To find a crystal among 10 crystals of space group P2/m whose volume per atom is 10.7 Å³, within 0.5 Å³, we run PBE calculations in GPAW for one candidate at a time. Below we list the mean atomic mass of all candidates, which is already known.

\begin{tabular}{lr}
\hline
candidate & mean atomic mass (u) \\
\hline
Cs5RbCl6 & 80 \\
RhRu & 102 \\
ZrTi2MoC4 & 41 \\
CuAu3Sb4 & 143 \\
TiCrFe2S4 & 42 \\
Ru3WO8 & 51 \\
VW2MoSi8 & 62 \\
CoNiMo2Si8 & 45 \\
TiRe7 & 169 \\
WMo7 & 107 \\
\hline
\end{tabular}

Since earlier results for crystals of space group P2/m show that a higher mean atomic mass mostly goes with a larger volume per atom, this trend serves as a guide in the search.

1. The search opens with TiRe7, whose volume per atom is 15.1 Å³.
2. This is too high, so we turn to a crystal with a lower mean atomic mass: CuAu3Sb4, with 143 u. It gives 23.3 Å³.
3. Contrary to the rule of thumb, CuAu3Sb4 takes us further from the target. The mean atomic mass alone does not decide the outcome. Being above the target, this points to a lower mean atomic mass, so we try VW2MoSi8 at 62 u. It yields 13.5 Å³.
4. Being above the target, this points to a lower mean atomic mass, so we try CoNiMo2Si8 at 45 u. It yields 14.5 Å³.
5. Against expectation, CoNiMo2Si8 moved away from the target, a reminder that the mean atomic mass is only a rough guide. Since the result is too high, we move to ZrTi2MoC4, whose mean atomic mass of 41 u is lower. Its result is 10.9 Å³.

This crystal is the one we were looking for, found after five runs.